At which biaxial strain in the (100) plane does the volume per atom of Al2Ga2AsP3 (Pm) reach 21.609 Å³, within 0.060 Å³? Calculations with PET-OMAD-S in UPET 0.3.1 answer this. Results can be obtained at 0, +1.2, +2.4 and +3.6 % only.

At 0 %, the first calculation gives 20.890 Å³.

So far the value is too low. It is known that stretching a crystal usually gives it more volume. This points to +1.2 % as the next setting. The result is 21.265 Å³.

Joined by a straight line, the last two runs reach the target at about +2.3 %. So the next run is at +2.4 %, the nearest setting available. It gives 21.642 Å³.

This meets the target of 21.609 Å³. The search took three runs.